## Finding the biaxial strain in the (001) plane at which Ga2In2Sb3P (Amm2) reaches a target mean nearest-neighbour distance

To answer at which biaxial strain in the (001) plane the mean nearest-neighbour distance of Ga2In2Sb3P (Amm2) reaches 2.6472 Å within 0.0010 Å, runs with PET-OMat-S in UPET are carried out. Only the settings 0, +0.8, +1.6 and +2.4 % were available for the runs.

With 0 % as the first setting, the result is 2.6253 Å. It is known that stretching a crystal usually moves its atoms apart. With the present value too low, the next run therefore uses +1.6 %, which yields 2.6398 Å. Drawing a straight line through the last two results puts the target at about +2.42 %, so the next run is at +2.4 %, the nearest setting available. It gives 2.6475 Å. This is within the tolerance, so the search ends here.